# Finding the pressure that gives ScInN2 (P4/mmm) a target density

Target: a density of 6.49 g/cm³ for ScInN2 (P4/mmm), within 0.01 g/cm³. The setting varied is pressure, and each run is carried out with SevenNet-0 in SevenNet. The workflow supports runs at the following settings only: 0, 1.5, 3 and 4.5 GPa.

At 3 GPa, the initial run yields 6.44 g/cm³.
Because pressure raises the density and the current value is too low, the workflow selects 4.5 GPa as the next setting. It returns 6.49 g/cm³.
That is within the tolerance of the target value, and no further runs are needed.